The task: find, among 13 films with (11-20) faces, a crystal whose surface energy comes within 0.050 J/m² of 0.501 J/m². VASP 6.6.1 computes one candidate after the other with PBEsol.

The following table collects the mean nearest-neighbour distance of each candidate, as known from earlier calculations.

| candidate | crystal structure | film | mean nearest-neighbour distance (Å) |
|---|---|---|---|
| AlGa2SbP2(11-20) | P3m1 | 4.0 Å | 2.35 |
| ZnSiN2(11-20) | P3m1 | 9.1 Å | 1.76 |
| Cd2AsCl(11-20) | P3m1 | 8.8 Å | 2.55 |
| NbB2(11-20) | P6/mmm | 10.8 Å | 1.98 |
| Ga2InBiSb2(11-20) | P3m1 | 8.9 Å | 2.69 |
| AlB2N3(11-20) | P3m1 | 6.9 Å | 1.56 |
| AgAu(11-20) | R-3m | 4.3 Å | 2.80 |
| ScAlO3(11-20) | R3c | 5.1 Å | 1.88 |
| ZnAlAsSe(11-20) | R3m | 4.0 Å | 2.39 |
| Ga2InSbP2(11-20) | P3m1 | 8.1 Å | 2.44 |
| GaInO3(11-20) | R3c | 10.5 Å | 1.94 |
| KNaF2(11-20) | R-3m | 7.0 Å | 2.31 |
| SnPbSeS(11-20) | P3m1 | 4.1 Å | 2.68 |

Earlier data on films with (11-20) faces suggest that the mean nearest-neighbour distance and the surface energy move apart: a larger mean nearest-neighbour distance mostly comes with a lower surface energy. The choice of candidates follows this. First up is Cd2AsCl(11-20), yielding 0.150 J/m². Too low. We turn to AlGa2SbP2(11-20), whose mean nearest-neighbour distance is smaller at 2.35 Å, and obtain 0.556 J/m². A linear estimate places the target at a mean nearest-neighbour distance of about 2.38 Å. The candidate nearest to that is ZnAlAsSe(11-20), at 2.39 Å, and it gives 0.506 J/m². This crystal fits the target, and the search finishes after three runs.